### Tuning the volume per atom of SnO2 (rutile) through the biaxial strain in the (100) plane

The task is to find the biaxial strain in the (100) plane at which SnO2 (rutile) has a volume per atom of 12.16 Å³. A deviation of 0.01 Å³ is allowed. Each run uses PET-OMAD-S+D3(BJ) in UPET. Settings in between cannot be run. The allowed settings are 0, +1, +2 and +3 %.

The first setting tried is 0 %. It yields 12.01 Å³.

The last result was too low. The next step follows from the fact that stretching a crystal usually gives it more volume. We therefore try +1 %. The run gives 12.08 Å³.

A straight line through the last two runs reaches the target at about +2.1 %. The nearest available setting is +2 %. It gives 12.16 Å³.

The result agrees with 12.16 Å³ within the tolerance. The search ends after three runs.

Every run from this section appears in the following table. The rows follow the order of the runs.

| strain (%) | volume per atom (Å³) |
|---|---|
| 0 | 12.01 |
| 1 | 12.08 |
| 2 | 12.16 |